The task is to find the biaxial strain in the (10-10) plane at which ZnCd5Se3S3 (P3m1) has a volume per atom of 25.970 Å³. A result within 0.030 Å³ counts. We use r2SCAN in VASP. The answer must come from the settings we can actually run. Those are -2.25, -1.5, -0.75 and 0 %, and only those.

First try: -2.25 %. This gives 25.635 Å³.

Physics tells us that stretching a crystal usually gives it more volume. The value is too low, so we step to -0.75 %. The result is 25.966 Å³.

The result lies within the tolerance. The search is over after two runs.